The task is to find the biaxial strain in the (001) plane at which Sc5InN6 (P4/mmm) has a density of 5.17 g/cm³, to within 0.01 g/cm³. The density is calculated with PET-MAD-S 1.6 in UPET. The available settings are -3, -2, -1 and 0 %, and no other values can be run.

We start at 0 %. The result is 5.10 g/cm³. The value so far is too low. Since stretching a crystal usually lowers its density, the next setting to try is -2 %, which gives 5.24 g/cm³. A straight line through the last two runs reaches the target at about -1.0 %. The nearest available setting is -1 %, which gives 5.17 g/cm³. The search is therefore complete after three runs, with the result within the tolerance.